The longitudinal speed of sound of MgO (rock salt) as a function of share of Mg replaced by Zn

We search for the share of Mg replaced by Zn that brings the longitudinal speed of sound of MgO (rock salt) to 7.337 km/s within 0.200 km/s, using PBE in GPAW. Runs are available at 0, 25, 50, 75 and 100 % and at no other setting.

At 0 %, the first calculation yields 9.426 km/s. With the first run at an end setting already too high, the search continues in the one direction left open. It tries 25 % and obtains 8.260 km/s. A straight line through the two latest points meets the target near 45 %. At 50 %, the closest available setting, we obtain 7.393 km/s. That meets the target of 7.337 km/s within the tolerance, and the search stops after three runs.